For Sc2Ge2Te5 (P-3m1), we look for the pressure that brings the band gap to 0.397 eV, to within 0.030 eV, using G0W0@PBE calculations in VASP. The structures used here had been relaxed beforehand with a different method, rev-vdW-DF2. For this, the options are 0, 2, 6 and 8 GPa, with nothing outside that list.

We start at 2 GPa, which gives 0.844 eV. The value is too high so far. One run is not enough to tell which direction helps, so we try 0 GPa next, which gives 1.028 eV. A linear estimate from the last two runs points to about 6.9 GPa. The closest setting we can use is 6 GPa, and it gives 0.577 eV. A straight line through the last two runs reaches the target at about 8.4 GPa. The nearest available setting is 8 GPa, which gives 0.406 eV. So the answer is 8 GPa, with a result of 0.406 eV. It took four runs to get there.